Target: a density of 6.363 g/cm³ for BaZrO3 (cubic perovskite), within 0.040 g/cm³. Setting varied: pressure. Method: PBE in SIESTA. The data set covers 0, 3, 6 and 12 GPa and no other settings.

At 0 GPa, the first run gives 6.046 g/cm³. The value so far is too low. Since pressure raises the density, the next run uses 3 GPa. It gives 6.164 g/cm³. A straight line through the last two runs reaches the target at about 8.1 GPa. The nearest available setting is 6 GPa. It gives 6.277 g/cm³. The direction is right, but the step was too small. A run at 12 GPa gives 6.484 g/cm³. The results for 6 GPa and 12 GPa lie on either side of 6.363 g/cm³. No setting lies between them. Neither result is within the tolerance. The best one is 6 GPa, which gives 6.277 g/cm³. A straight line gives about 8.5 GPa for the target.